Which of 10 crystals that contain silver has an elastic constant C12 of 73 GPa, within 3 GPa? The elastic constant C12 is calculated with PBEsol in the unnamed plane-wave code, one candidate at a time.

Earlier calculations give the formation energy of each candidate:

```
candidate           formation energy (eV/atom)
Rb2AgPdF6 (I4/mmm)                       -1.88
CuAg2Rh (P4/mmm)                          0.22
In4NiAg (P4/mmm)                         -0.09
GaInAg2 (P4/mmm)                          0.01
TiCu2Ag (I-4m2)                           0.04
NaAgTe (P4/nmm)                          -0.52
TaCo2Ag (P4/mmm)                          0.05
Zn2GaAgS4 (I-42m)                        -0.67
AgAu3O2 (R-3m)                            0.04
AgPdSn (I4/mmm)                          -0.29
```

For crystals that contain silver, earlier results link a higher formation energy to a higher elastic constant C12 in most cases, which helps pick the next candidate.

1. First: Rb2AgPdF6. Result: 50 GPa.
2. The last result is too low. A higher formation energy points to NaAgTe (-0.52 eV/atom), which gives 11 GPa.
3. The result of NaAgTe is further from the target, not closer. So more than the formation energy is at work. The search goes on. Since the value is too low, CuAg2Rh is tried next for its higher formation energy of 0.22 eV/atom. It gives 112 GPa.
4. A straight line through the last two results puts the target at a formation energy of about -0.07 eV/atom. In4NiAg comes nearest among those left, at -0.09 eV/atom, and gives 56 GPa.
5. Linear estimate: a formation energy of about 0.00 eV/atom. Nearest remaining candidate: GaInAg2, at 0.01 eV/atom. Result: 71 GPa.

That matches 73 GPa within the tolerance. The search stops after five runs.